Exercise: at which pressure does the density of Al2O3 (R-3c) reach 4.104 g/cm³, within 0.020 g/cm³? We answer this with PET-MAD-S 1.6 calculations in UPET 0.3.1. Consider only 0, 5, 10 and 15 GPa, since runs at any other setting are not possible here.

A first calculation at 10 GPa gives 4.134 g/cm³. The value so far is too high. Since pressure raises the density, the next setting is 0 GPa. It gives 3.977 g/cm³. Since the target falls between the values at 0 GPa and 10 GPa, we try 5 GPa, which lies in between, and obtain 4.058 g/cm³. No available setting meets the tolerance. The target 4.104 g/cm³ falls between the results for 5 GPa and 10 GPa, which are adjacent settings. The closest result is 4.134 g/cm³, at 10 GPa. A straight line between the two results gives about 8.0 GPa for the target.